The question is at which pressure the lattice parameter a of GeSn5C4 (R3m) equals 3.584 Å, to within 0.004 Å. It is answered by SevenNet-0 calculations carried out in SevenNet. Runs are available only at the following settings: 0, 2.5, 5 and 10 GPa.

The first run is made at 0 GPa and gives 3.604 Å.
As pressure usually shortens the lattice parameters, a value that is too high indicates on which side to continue. The next run uses 5 GPa and yields 3.564 Å.
The last two results, joined by a straight line, put the target near 2.5 GPa. The run is made at 2.5 GPa, the closest available setting, and gives 3.584 Å.
The search is terminated: the tolerance is satisfied after three runs.